Calculations with vdW-DF-cx in SIESTA are used to locate the biaxial strain in the (110) plane at which the density of BaS (rock salt) reaches 4.475 g/cm³ to within 0.007 g/cm³. Runs are limited to -2.4, -1.6, -0.8 and 0 %, and no intermediate settings are available.

We begin at 0 %, which gives 4.349 g/cm³. So far the value is too low. It is known that stretching a crystal usually lowers its density. The search therefore moves to -1.6 %, which gives 4.436 g/cm³.

A linear estimate from the last two results places the target near -2.32 %. We therefore run at -2.4 %, the closest available setting, and obtain 4.480 g/cm³. The result is within the tolerance of the target value, so no further runs are needed.